The aim is to find, among 11 crystals of two elements, one with a Young's modulus of 300 GPa, to within 10 GPa. Candidates are calculated one after another with PET-OMat-S, using UPET.

Earlier calculations give the following values of mean nearest-neighbour distance for the candidates.

| candidate | structure | mean nearest-neighbour distance (Å) |
|---|---|---|
| MgTe | NiAs type | 2.99 |
| Ta3As5 | Pmmm | 2.74 |
| Fe3B | Cmcm | 2.10 |
| CuAg3 | I4/mmm | 2.85 |
| LaSn3 | Cu3Au type | 3.41 |
| Cu5Pt | Pmmm | 2.55 |
| Ru3W | Pmmm | 2.70 |
| CrP | Pnma | 2.31 |
| Cu6Pt | R-3m | 2.55 |
| ScSb | rock salt | 2.95 |
| InSb | I-4m2 | 3.07 |

Earlier results for crystals of two elements show that those with a larger mean nearest-neighbour distance mostly have a lower Young's modulus. This guides the choice of the next candidate.

We start with InSb. Its Young's modulus comes out as 61 GPa. The value falls short, so the next choice is CrP, with a smaller mean nearest-neighbour distance of 2.31 Å. It comes out at 303 GPa. That matches the target 300 GPa within the tolerance, and the search ends after two runs.